A target formation energy among crystals of space group I4/mmm

Among 9 crystals of space group I4/mmm, we look for one with a formation energy of -1.88 eV/atom within 0.07 eV/atom, calculating the formation energy with PBE+D3(BJ) in the unnamed plane-wave code for one candidate at a time.

We start from the known mean atomic mass of the candidates, listed below.

| candidate | mean atomic mass (u) |
|---|---|
| ZnBi2 | 161.1 |
| Ca2CuBr2O2 | 47.9 |
| Sr2CaFe2Sb2O8 | 46.6 |
| Ti2CS2 | 34.4 |
| MoN | 55.0 |
| Hf2CS2 | 86.6 |
| HfTiV2Zn12 | 69.6 |
| Zr2CS2 | 51.7 |
| Sr2CaCu2Sb2O8 | 47.6 |

The choice follows a trend from earlier results for crystals of space group I4/mmm: where the mean atomic mass is higher, the formation energy is mostly higher as well.

The first candidate is HfTiV2Zn12, and its formation energy comes out as -0.13 eV/atom.

We continue with Sr2CaFe2Sb2O8, whose mean atomic mass is lower at 46.6 u, because the last result is too high. This yields -1.85 eV/atom.

This crystal is the one the search looks for, so it ends here.